Screening crystals that contain gallium for a given elastic constant C11

This section searches 11 crystals that contain gallium for an elastic constant C11 of 41.51 GPa, with a tolerance of 10.00 GPa. The elastic constant C11 of each candidate is computed in turn with MACE at the MACE-MPA-0 level.

For each candidate, the mean nearest-neighbour distance is already known from earlier calculations and is shown in the table.

| candidate | mean nearest-neighbour distance (Å) |
|---|---|
| LiGa3As2Se2 (P-4m2) | 2.4861 |
| Ga8PN7 (Fm-3m) | 2.1707 |
| V2Ga2Fe3Co (R3m) | 2.4808 |
| NaGa3 (Fm-3m) | 2.9825 |
| Sc2AlGaN4 (P3m1) | 1.9858 |
| LiGaS2 (R3m) | 2.4257 |
| GaIn3Sb2As2 (P3m1) | 2.6845 |
| Mn3Ga2Co6Si (I4/mmm) | 2.4491 |
| Ga3In5N8 (P-4) | 2.0431 |
| Al3GaIn3Sb7 (R3m) | 2.7348 |
| AlGaIn2Se6 (P-6m2) | 2.5970 |

Earlier results for crystals that contain gallium show that those with a larger mean nearest-neighbour distance mostly have a lower elastic constant C11. This was used to guide the choice. The search begins with V2Ga2Fe3Co, which gives 355.93 GPa. Since the value is too high, the next candidate should have a larger mean nearest-neighbour distance. NaGa3 (2.9825 Å) is chosen and gives 35.44 GPa. With this result the search is complete: this crystal is the one required.